We search 15 crystals that contain gallium for one with a Young's modulus of 116 GPa, give or take 8 GPa, running MACE-MPA-0+D3(BJ) in MACE for one candidate at a time.

The mean nearest-neighbour distances of the candidates come from earlier calculations and are listed below.

<table>
<tr><th>candidate</th><th>structure</th><th>mean nearest-neighbour distance (Å)</th></tr>
<tr><td>Al2GaIn2P5</td><td>Pm</td><td>2.405</td></tr>
<tr><td>Ga4TeSeS2</td><td>Cm</td><td>2.431</td></tr>
<tr><td>GaIn3Sb2As2</td><td>P-4m2</td><td>2.663</td></tr>
<tr><td>GaInSe2</td><td>P-3m1</td><td>2.573</td></tr>
<tr><td>Ga9In3TeSe2S9</td><td>P31m</td><td>2.436</td></tr>
<tr><td>GdGaO3</td><td>R3c</td><td>2.026</td></tr>
<tr><td>GaAlAs2</td><td>P3m1</td><td>2.457</td></tr>
<tr><td>GaIn3P4</td><td>Amm2</td><td>2.469</td></tr>
<tr><td>AlGaIn2Sb3As</td><td>Pmm2</td><td>2.617</td></tr>
<tr><td>Al5GaN6</td><td>P31m</td><td>1.894</td></tr>
<tr><td>Zn3AlGa2Tl3O12</td><td>Cm</td><td>1.984</td></tr>
<tr><td>Ga2InSb2As</td><td>Cm</td><td>2.572</td></tr>
<tr><td>Zn2Al2GaInO8</td><td>C2/m</td><td>1.965</td></tr>
<tr><td>Ga5BN6</td><td>R3</td><td>1.785</td></tr>
<tr><td>AlGa4InSb6</td><td>Cm</td><td>2.661</td></tr>
</table>

Within crystals that contain gallium, earlier results show that a larger mean nearest-neighbour distance mostly means a lower Young's modulus. The search relies on this rule for these crystals only.

1. The calculation for Ga2InSb2As, our first pick, gives 59 GPa.
2. We need a higher value and turn to Al2GaIn2P5, with a smaller mean nearest-neighbour distance of 2.405 Å. It returns 104 GPa.
3. Below target, so a smaller mean nearest-neighbour distance is next: GdGaO3 (2.026 Å) gives 117 GPa.

This crystal fits 116 GPa, so the search closes after three runs.